Which of 16 crystals that contain nitrogen has a density of 4.99 g/cm³, within 0.10 g/cm³? Candidates are calculated one by one with PBE+D3(BJ) in VASP 6.6.1. Candidates with their known mean atomic mass:

```
candidate    structure  mean atomic mass (u)
AlGa2B3P3N3      P-62m                 27.82
Al4B4AsP3N4      P-6m2                 23.44
GaInAsN           P3m1                 68.37
ZrSnN2Cl2         Pmm2                 51.47
Al2GaB3N6           Cm                 20.01
ZnPbNCl           P3m1                 80.51
GaB5Sb2N4         Amm2                 35.28
ScB7N8            Imm2                 14.54
GaB5As2N4         Amm2                 27.47
InB3P2N2        P2_1/m                 29.65
AlGaSbN            R3m                 58.12
B4SbN3           P-6m2                 25.88
NbAlBr2N2           Pm                 51.28
YVBr2N2            R3m                 54.61
ScB2N3           P-6m2                 18.10
Ga3AlN4           Imm2                 36.52
```

Among crystals that contain nitrogen, those with a higher mean atomic mass mostly have a higher density, according to earlier results. The choice follows that. The first candidate is ScB2N3. Its density comes out as 2.67 g/cm³. Below target, so AlGaSbN is chosen for its higher mean atomic mass of 58.12 u. It yields 5.41 g/cm³. Joining the last two results by a straight line points to a mean atomic mass of roughly 51.99 u. ZrSnN2Cl2 lies nearest with 51.47 u and yields 4.36 g/cm³. The last two points suggest, on a straight line, a mean atomic mass of about 55.46 u. With 54.61 u, YVBr2N2 is the closest remaining choice, giving 5.05 g/cm³. The search ends here, after four runs. This crystal is the one sought.